Our target is a band gap of 2.3 eV, with a tolerance of 0.1 eV, somewhere among 13 crystals that contain lanthanum. We calculate the candidates one by one with LDA in CP2K 2026.2. All structures were first relaxed with r2SCAN and then used as they were. The table below lists the mean atomic mass of each candidate, which is already known.

```
candidate                  mean atomic mass (u)
LaAlO3 (cubic perovskite)                    43
La2YTi3O9 (P4/mmm)                           44
La2SbTe3 (P4/nmm)                           130
LaSn2BiO6 (R-3)                              68
LaScBr4Cl2 (Pm)                              72
LaYO3 (Pnma)                                 55
CsLaAs (Imm2)                               116
La2YSc3O9 (P4/mmm)                           43
LaFe2BiO6 (R-3)                              56
La2BiO2 (I4/mmm)                            104
KLaTiO4 (P4/nmm)                             41
LaTiNO2 (Pmma)                               47
La2YCd3 (P-3m1)                             117
```

For crystals that contain lanthanum, earlier results suggest that the band gap is mostly smaller when the mean atomic mass is higher. The choice of candidates follows this trend.

Our first calculation, for LaYO3, gives a band gap of 4.7 eV. Since the value is too high, we pick La2BiO2, whose mean atomic mass is higher at 104 u. The calculation gives 0.0 eV. Drawing a straight line through the last two results, we expect the target near a mean atomic mass of 80 u. The closest remaining candidate is LaScBr4Cl2 at 72 u, which gives 2.2 eV. That settles it after three runs: this crystal is the one we were looking for.